The aim is to determine the strain along [001] under uniaxial stress for which Hf5C2N3 (I4/mmm) attains a uniaxial stress of 4.7 GPa, within a tolerance of 1.0 GPa. The calculations are carried out in UPET with PET-OMat-S. Calculations are available only at the following settings: -2.4, -1.2, +1.2 and +2.4 %.

Starting at -1.2 %, the value obtained is -6.0 GPa. So far the result is too low. It is known that more stretching needs more tensile stress. The search therefore moves to +2.4 %, which yields 9.4 GPa.

A straight line through the last two runs reaches the target at about +1.3 %. The nearest available setting is +1.2 %, which gives 5.0 GPa. The deviation from the target is within the tolerance, and the search stops here.